At which strain along [100] under uniaxial stress does the minimum direct gap of W3MoS8 (Imm2) reach 1.387 eV, within 0.010 eV? I answer this question with calculations using PBE+D3(BJ) in VASP 6.6.1. Calculations are available only at the following settings: -4.5, -3, -1.5 and 0 %.

A first calculation at 0 % yields 1.518 eV. I began at one end of the range of settings, and the result there was too high. All remaining candidates lie on the opposite side, so the second run uses −1.5 %. It gives 1.479 eV. A linear estimate from the last two results places the target near −5.0 %. I therefore ran at −4.5 %, the closest setting available, which gives 1.360 eV. The results at −4.5 % and −1.5 % fall on either side of the target. A run at −3 %, between them, gives 1.429 eV. Since the results for −4.5 % and −3 % enclose the target of 1.387 eV and no setting lies between these two, the search cannot go further, although neither result is within the tolerance. A linear estimate puts the target at about −3.9 %. The best available setting is −4.5 %, with 1.360 eV.